# Search over pressure for the mean nearest-neighbour distance of Cs2SrV4O12 (P4/mmm)

The question is which pressure brings the mean nearest-neighbour distance of Cs2SrV4O12 (P4/mmm) to 1.883 Å, within 0.001 Å. It is answered with PBEsol in VASP 6.6.1. The data set covers 0, 1.5, 3 and 6 GPa and no other settings.

At 0 GPa, the first run gives 1.892 Å. Because pressure usually brings the atoms closer together, a value that is too high calls for a move to 3 GPa. The run with 3 GPa gives 1.876 Å. A straight line through the last two runs reaches the target at about 1.7 GPa. The nearest available setting is 1.5 GPa. It gives 1.883 Å. The result is within the tolerance, so no further run is needed.